## Target band gap among crystals that contain selenium

Which of 11 crystals that contain selenium has a band gap of 0.95 eV, within 0.06 eV? Candidates are calculated one at a time with HSE06 in VASP. Structure relaxation was done separately, with PBE.

Candidates and their known mean atomic mass:

<table>
<tr><th>candidate</th><th>structure</th><th>mean atomic mass (u)</th></tr>
<tr><td>CdHg2Se3</td><td>P3m1</td><td>125</td></tr>
<tr><td>ZnCdSeS</td><td>R3m</td><td>72</td></tr>
<tr><td>HgSe</td><td>wurtzite</td><td>140</td></tr>
<tr><td>Mg2GeSe3</td><td>P-3m1</td><td>60</td></tr>
<tr><td>Pb3TeSe2</td><td>C2/c</td><td>151</td></tr>
<tr><td>Cd3HgSe4</td><td>P-43m</td><td>107</td></tr>
<tr><td>K2Se3</td><td>Cmc2_1</td><td>63</td></tr>
<tr><td>Ca2TeSe</td><td>R-3m</td><td>72</td></tr>
<tr><td>CdPbSe2</td><td>R-3m</td><td>119</td></tr>
<tr><td>GeBi2Te2Se2</td><td>Pmm2</td><td>129</td></tr>
<tr><td>Mg5HgTe4Se2</td><td>P3m1</td><td>83</td></tr>
</table>

For crystals that contain selenium, the band gap is mostly smaller where the mean atomic mass is higher, according to earlier results. The next candidate is chosen on this basis. The first candidate is Mg5HgTe4Se2, with a band gap of 1.35 eV. The result lies above the target, so the search moves to a higher mean atomic mass. Cd3HgSe4, at 107 u, gives 1.00 eV. The search stops here, since this crystal matches 0.95 eV.